### Pressure and the change in volume per atom of H9C14NO (P2_1/c)

At which pressure does the change in volume per atom of H9C14NO (P2_1/c) come to -6.714 %, within a tolerance of 0.500 %? This is established through calculations with rVV10 using VASP. Calculations can be performed only at the following settings: 1.5, 3, 4.5 and 6 GPa.

The first run, at 6 GPa, gives -16.932 %. The search began at the edge of the range of settings, where the computed value proved too low. All remaining candidates lie on a single side, and among them 4.5 GPa is examined next, with a result of -14.425 %. Although the previous step moved toward the target, it fell short. The search continues further at 1.5 GPa, which yields -6.933 %. The target is thereby reached within the tolerance, and the search closes after three runs.